## Screening of films with (001) faces for a given ionisation energy

We sought the crystal among 13 films with (001) faces whose ionisation energy is 6.806 eV, within 0.100 eV. The ionisation energy was calculated for one candidate at a time with r2SCAN in GPAW. For each candidate, the band gap has been calculated previously. The values are collected below.

```
candidate    crystal structure                     film  band gap (eV)
GeSnO4(001)             I4_1/a                    8.0 Å          1.882
Y2HfO5(001)               Cmcm                   10.8 Å          3.657
TiGeO4(001)             P2_1/c                    7.4 Å          2.310
OsS2(001)                 Pa-3                   11.2 Å          0.692
NaBrO3(001)              P2_13                    6.7 Å          4.860
SiO2(001)                 C2/c                   13.7 Å          2.762
SrTe(001)                    –  13 Å, Sr at the surface          2.313
SnSe(001)            rock salt                   15.0 Å          0.220
PbSe(001)            rock salt                   15.6 Å          0.968
CsI(001)             rock salt                   15.6 Å          4.510
MgSe(001)            rock salt                    8.2 Å          2.548
HfO2(001)                 Pnma                   13.0 Å          4.210
MgF2(001)                 Pa-3                    4.9 Å          6.794
```

Earlier results for films with (001) faces show that those with a larger band gap mostly have a higher ionisation energy. This trend guides the choice of candidates.

For the first candidate, SnSe(001), the ionisation energy came out as 3.997 eV. The value was too low. The next candidate, Y2HfO5(001), has a larger band gap of 3.657 eV, and it gave 4.705 eV. To raise the result, the next candidate needed a larger band gap. MgF2(001), with 6.794 eV, gave 8.725 eV. The last two results define a straight line that reaches the target at a band gap of about 5.297 eV. The nearest remaining candidate, NaBrO3(001) with 4.860 eV, gave 7.079 eV. A linear estimate based on the last two results points to a band gap of about 4.539 eV. The next candidate was therefore CsI(001), at 4.510 eV, which gave 5.673 eV. The search ended without a match. Given the results so far and the rule that guided the search, the wanted crystal should have a band gap between 4.510 eV and 4.860 eV. None of the untried candidates falls within this interval. The closest result was that of NaBrO3(001), at 7.079 eV.